The search covers 10 crystals of space group Cm. The goal is a minimum direct gap within 0.08 eV of 1.83 eV, computed with vdW-DF-C09 in SIESTA for one candidate after another.

The table lists the volume per atom of each candidate, taken from earlier calculations.

```
candidate     volume per atom (Å³)
MgZnCd2S4                    23.19
AlGa5N6                      11.44
WMoTe2S2                     20.93
Ga7InAs3P5                   22.31
HfAlGaMoO8                   12.43
MgZnCd2Te4                   32.94
GeSnBi4Te8                   32.64
Bi2Sb2Te3Se3                 30.54
Al2GaB3N6                     8.97
MgZnCd2Se4                   26.65
```

Earlier results for crystals of space group Cm show that those with a larger volume per atom mostly have a smaller minimum direct gap. This guides the choice.

We begin with Al2GaB3N6. Its minimum direct gap comes out as 2.12 eV.

The result lies above the target. A crystal with a larger volume per atom comes next, AlGa5N6 (11.44 Å³), and gives 2.16 eV.

Contrary to what its volume per atom suggests, the value for AlGa5N6 moved away from the target. Factors other than the volume per atom matter, and the search goes on. To bring the value down, the next choice has a larger volume per atom: HfAlGaMoO8, with 12.43 Å³, giving 1.82 eV.

That matches the target of 1.83 eV, and the search among the crystals stops here.